### Searching crystals that contain lutetium for a given minimum direct gap

Using FLEUR with LDA, the minimum direct gap is calculated for one of 8 crystals that contain lutetium after another, until one comes within 0.050 eV of 3.055 eV. The structures used here come from an earlier relaxation with PBE.

Each candidate's mean atomic mass is already available, as listed here.

\begin{tabular}{lr}
\hline
candidate & mean atomic mass (u) \\
\hline
NaLuS2 (R-3m) & 66 \\
LuYAl2O6 (P-3m1) & 41 \\
RbLuS2 (R-3m) & 81 \\
LaLuAl2O6 (P4/mmm) & 46 \\
LaLuAl2O6 (Imm2) & 46 \\
KLuS2 (R-3m) & 70 \\
KLuTeS (R3m) & 93 \\
CsLuS2 (R-3m) & 93 \\
\hline
\end{tabular}

Earlier results for crystals that contain lutetium show that those with a higher mean atomic mass mostly have a smaller minimum direct gap, which helps guide the choice. First up is LaLuAl2O6 (P4/mmm), with a result of 3.564 eV. Too high. Moving to a higher mean atomic mass, the next choice is NaLuS2 (66 u), which yields 3.059 eV. This is the crystal that was being looked for, so the search ends here.